Crystals that contain nitrogen: search for a given bulk modulus

Among 9 crystals that contain nitrogen, we looked for a bulk modulus of 214.15 GPa to within 8.00 GPa, calculating one candidate at a time with r2SCAN in VASP 6.6.1.

From earlier calculations we had the following values of formation energy for the candidates.

```
candidate    structure  formation energy (eV/atom)
YScInN3           P3m1                       −1.36
Sc3GaN4           C2/m                       −1.67
HfN          rock salt                       −1.99
AlIn3As3N         P3m1                       −0.22
Mg3GaN           Pm-3m                       −0.48
Sc3InN4           C2/m                       −1.62
Ta2N             P-31m                       −1.04
ScN        zinc blende                       −1.87
Sc3AlN4           C2/m                       −1.93
```

We used a trend from earlier results for crystals that contain nitrogen: those with a higher formation energy mostly have a lower bulk modulus.

A first calculation for AlIn3As3N gave 71.04 GPa.

This was too low, so a crystal with a lower formation energy came next: YScInN3, whose formation energy is −1.36 eV/atom. It gave 186.44 GPa.

A linear estimate gave about −1.63 eV/atom for the formation energy. The closest candidate left was Sc3InN4, with −1.62 eV/atom, and it came out at 204.80 GPa.

From a linear estimate through the last two results, the target lay near a formation energy of −1.75 eV/atom. Of the candidates left, Sc3GaN4 came closest with −1.67 eV/atom. It gave 213.55 GPa.

This crystal met 214.15 GPa, which ended the search after four runs.